This brief looks among 11 films that contain indium for one with a surface energy of 0.40 J/m², with a tolerance of 0.04 J/m². Runs use MACE-MPA-0 in MACE 0.3.16, one candidate at a time. For each candidate, the mean nearest-neighbour distance is already known from earlier calculations:

```json
[
  {"candidate": "InAgAu3(11-20)", "crystal structure": "P3m1", "film": "6.9 Å", "mean nearest-neighbour distance (Å)": 2.793},
  {"candidate": "YAl2InN4(11-20)", "crystal structure": "P3m1", "film": "8.5 Å", "mean nearest-neighbour distance (Å)": 1.948},
  {"candidate": "In3Sb2As(010)", "crystal structure": "Imm2", "film": "20.3 Å", "mean nearest-neighbour distance (Å)": 2.739},
  {"candidate": "ScInCu2O4(11-20)", "crystal structure": "P-3m1", "film": "6.6 Å", "mean nearest-neighbour distance (Å)": 1.901},
  {"candidate": "ScInN2(010)", "crystal structure": "C2/m", "film": "6.5 Å", "mean nearest-neighbour distance (Å)": 2.141},
  {"candidate": "GaInN2(110)", "crystal structure": "I-42d", "film": "6.8 Å", "mean nearest-neighbour distance (Å)": 1.962},
  {"candidate": "GaInTe2(11-20)", "crystal structure": "R-3m", "film": "6.4 Å", "mean nearest-neighbour distance (Å)": 2.844},
  {"candidate": "InS(010)", "crystal structure": "Pnnm", "film": "10.7 Å", "mean nearest-neighbour distance (Å)": 2.552},
  {"candidate": "YScInN3(010)", "crystal structure": "Imm2", "film": "7.1 Å", "mean nearest-neighbour distance (Å)": 2.294},
  {"candidate": "In4CoAu(11-20)", "crystal structure": "R-3m", "film": "4.5 Å", "mean nearest-neighbour distance (Å)": 2.678},
  {"candidate": "Al5In(010)", "crystal structure": "C2/m", "film": "13.6 Å", "mean nearest-neighbour distance (Å)": 2.837}
]
```

I rely on a trend from earlier results for films that contain indium: those whose mean nearest-neighbour distance is larger mostly have a surface energy that is lower.

Starting with YAl2InN4(11-20), I obtain 0.85 J/m². The result is above the target. Next is InS(010), whose mean nearest-neighbour distance is larger at 2.552 Å. It gives 0.64 J/m². Too high. I pick In3Sb2As(010), with a larger mean nearest-neighbour distance of 2.739 Å, and get 0.39 J/m². This crystal meets the target, which ends the search after three runs.